Using PET-MAD-S 1.6 in UPET 0.3.1, we look for the biaxial strain in the (001) plane at which AlGa2SbAs2 (Cm) reaches a volume per atom of 24.1 Å³, allowing 0.1 Å³ either way. Only a fixed set of settings is available for runs, namely -2, -1, 0, +1 and +2 %.

Starting at -1 %, we get 24.4 Å³. Running -2 % next gives 24.1 Å³. The choice of side comes from the fact that stretching a crystal usually gives it more volume, and the value before it was too high. With that, the result is inside the tolerance and no further runs are needed.